**Finding a suitable Debye temperature among crystals with the zinc-blende structure**

Among 10 crystals with the zinc-blende structure, we look for one with a Debye temperature of 1157 K, within 30 K. The Debye temperature is calculated with PW91 using VASP, for one candidate after another.

We begin with what is already known. Earlier calculations provide the volume per atom for every candidate, and these values are collected here.

```
candidate  volume per atom (Å³)
InAs                      29.59
CuI                       28.06
CuCl                      19.90
GaAs                      23.73
AlAs                      23.52
AlN                       10.65
BAs                       13.99
HgS                       27.07
SiGe                      22.12
SiC                       10.51
```

Since earlier results for crystals with the zinc-blende structure show that a larger volume per atom mostly goes with a lower Debye temperature, we can use the volume per atom to guide the choice.

1. Our first choice is CuCl, and its Debye temperature turns out to be 199 K.
2. That is too low, so the next candidate should have a smaller volume per atom: SiC, at 10.51 Å³. It gives 1150 K.

With this result the search ends: this crystal is the one that was looked for.